For TiO2 (I4_1/amd), the minimum direct gap depends on the thickness of a film with (001) faces. Runs with LDA in GPAW find the thickness of a film with (001) faces that gives 1.798 eV, within 0.007 eV. The choice of setting is limited to 7.1, 9.5, 11.8 and 14.2 Å.

The search starts at 7.1 Å. The result is 1.937 eV. The value from the first run is too high. That run used an extreme setting, so only one direction is left. We take 9.5 Å next. The result is 1.840 eV.

The value moved toward the target but did not reach it. So the run at 14.2 Å goes further. It gives 1.795 eV. This is close enough. The search stops.

The table gives every run in sequence.

\begin{tabular}{lr}
\hline
thickness (Å) & minimum direct gap (eV) \\
\hline
7.1 & 1.937 \\
9.5 & 1.840 \\
14.2 & 1.795 \\
\hline
\end{tabular}